Which of 14 crystals of space group Pa-3 has a volume per atom of 15.373 Å³, within 0.300 Å³? We calculate the volume per atom one candidate at a time with PBEsol in the unnamed code. The table below lists the mean atomic mass of each candidate, which is already known.

```
candidate  mean atomic mass (u)
ZnO2                         32
NiP2                         40
SiO2                         20
LuHO2                        52
SnO2                         50
PdS2                         57
RhS2                         56
RuS2                         55
HgO2                         78
MnSe2                        71
FeSe2                        71
AlAs                         51
InN                          64
NbO2                         42
```

For crystals of space group Pa-3, earlier results mostly pair a higher mean atomic mass with a larger volume per atom. Candidates are picked with this in mind.

1. A first run on SiO2 yields 7.353 Å³.
2. Too low. Moving to a higher mean atomic mass, we try RhS2 (56 u) and get 15.142 Å³.

The search is therefore over: this crystal meets 15.373 Å³.